On the choice of biaxial strain in the (111) plane that gives TaC (rock salt) a desired Fermi velocity

The question here is at which biaxial strain in the (111) plane the Fermi velocity of TaC (rock salt) reaches 10.01 ×10⁵ m/s, within 0.01 ×10⁵ m/s, and calculations with rev-vdW-DF2 in CP2K 2026.2 are used to answer it. It should be kept in mind that the available settings are restricted to -3.6, -2.4, -1.2 and 0 %, and no calculation can be performed between or beyond them.

We begin at -1.2 %, where the calculation gives 9.95 ×10⁵ m/s. As the result is too low and one run is not enough to tell the direction, we try -3.6 % next, which gives 10.05 ×10⁵ m/s. Drawing a straight line through the last two points, one expects the target near -2.6 %. The run at -2.4 %, the nearest setting to this, yields 10.01 ×10⁵ m/s. With this value inside the tolerance, the search comes to an end.